# Matching a target Young's modulus within a set of crystals of space group P-43m

8 crystals of space group P-43m are candidates. Goal: Young's modulus 397 GPa within 10 GPa. The Young's modulus of each is computed in turn with PET-MAD-S 1.6 in UPET 0.3.1.

Volume per atom from earlier calculations, by candidate:

| candidate | volume per atom (Å³) |
|---|---|
| Si3SnC4 | 11.662 |
| Ti4PdPt3Si4 | 16.747 |
| Ga4Sb3N | 23.514 |
| B4P3N | 10.175 |
| K4SnS4 | 30.402 |
| Hg4Se3S | 28.852 |
| Ti4PdPt3Sn4 | 19.743 |
| Ti4PdPt3Ge4 | 17.474 |

For crystals of space group P-43m, earlier results indicate that Young's moduli mostly fall as volumes per atom rise. Candidates are chosen accordingly.

The search begins with Hg4Se3S, which gives 36 GPa. That is too low. Next comes a crystal with a smaller volume per atom: B4P3N, at 10.175 Å³. It gives 401 GPa. This crystal matches the target of 397 GPa. The search ends after two runs.